**A target formation energy among crystals of space group P4/mmm**

Target: a formation energy of −1.11 eV/atom, within 0.07 eV/atom, among 12 crystals of space group P4/mmm. Candidates were calculated one by one with WC in SIESTA.

From earlier calculations, the candidates have the following mean nearest-neighbour distances:

| candidate | mean nearest-neighbour distance (Å) |
|---|---|
| SrCaPBr | 2.9326 |
| Mg2ZrHfO6 | 2.1940 |
| Rb2AuSbI6 | 3.1094 |
| VTeF2 | 2.0924 |
| Cs2CuAsBr6 | 2.8495 |
| InCu2Ag | 2.7339 |
| Cs2CuSbBr6 | 2.8801 |
| NbTeF2 | 2.1933 |
| CaCuS2 | 2.4501 |
| NaHf2BiO6 | 2.1936 |
| Ba2CoNiO5 | 2.0705 |
| Cs2CuBiBr6 | 2.8952 |

For crystals of space group P4/mmm, earlier results show that a larger mean nearest-neighbour distance mostly goes with a higher formation energy. The choice of candidate follows this.

We began with Cs2CuSbBr6, which gives −1.25 eV/atom. The result is below the target, so we moved to SrCaPBr, whose mean nearest-neighbour distance is larger at 2.9326 Å. It gives −1.60 eV/atom. For SrCaPBr the value went the wrong way despite the rule of thumb, which shows that the mean nearest-neighbour distance does not decide everything. We carried on. Since the value falls short, we chose Rb2AuSbI6, with a larger mean nearest-neighbour distance of 3.1094 Å, and obtained −1.05 eV/atom. This meets the target of −1.11 eV/atom, so it is the crystal in question.